Problem: find the pressure for which the calculated density of GaAu4Pb (R3) lies within 0.080 g/cm³ of 16.037 g/cm³. Method: PBEsol, in VASP. Only the following settings are available for runs: 0, 3, 6 and 12 GPa.

The first run, at 0 GPa, gives 15.129 g/cm³. Here pressure raises the density. With the value so far too low, that places the next run at 3 GPa, and the result there is 15.589 g/cm³. From a straight line through the last two points we estimate 5.9 GPa. The closest setting available is 6 GPa, giving 15.998 g/cm³. This result is close enough to the target of 16.037 g/cm³, and we stop here after three runs.

For reference, all runs are collected in the following table in the order they were made.

| pressure (GPa) | density (g/cm³) |
|---|---|
| 0 | 15.129 |
| 3 | 15.589 |
| 6 | 15.998 |